Among 10 crystals that contain lead, we look for one with a formation energy of -1.91 eV/atom, to within 0.10 eV/atom. Candidates are calculated one after another with r2SCAN in GPAW.

The volume per atom of every candidate is already known from earlier calculations. The table lists these values.

| candidate | structure | volume per atom (Å³) |
|---|---|---|
| Si2SnPbO8 | Imm2 | 10.4 |
| Cs2SnPbBr6 | Fm-3m | 40.6 |
| CsKPbH6O6 | R3 | 12.1 |
| In3Pb2Se2 | R-3m | 27.7 |
| Ti4AlPbC2 | P-6m2 | 14.7 |
| Hf2TiSnPb4O12 | I4mm | 13.8 |
| Sr3Zr2PbO9 | P4/mmm | 14.5 |
| Si2GePb5 | Cm | 33.0 |
| Ge9Pb | Imm2 | 24.4 |
| GeSnPb2 | P3m1 | 34.9 |

Earlier results for crystals that contain lead show that those with a larger volume per atom mostly have a higher formation energy. This guides the choice of the next candidate.

The first candidate is Cs2SnPbBr6, with a formation energy of -1.54 eV/atom.

Too high, so we move to a smaller volume per atom. For GeSnPb2, with 34.9 Å³, the result is 0.19 eV/atom.

The result for GeSnPb2 moved away from the target, against the rule of thumb. So the volume per atom is not all that counts, and the search goes on. Since the last result is too high, tried Ti4AlPbC2 (a smaller volume per atom, 14.7 Å³) and got -0.76 eV/atom.

Above the target: the next choice is CsKPbH6O6, with a smaller volume per atom of 12.1 Å³, giving -1.25 eV/atom.

The result is too high. With a smaller volume per atom of 10.4 Å³, Si2SnPbO8 is next and gives -1.95 eV/atom.

This crystal is the one sought, and the search ends.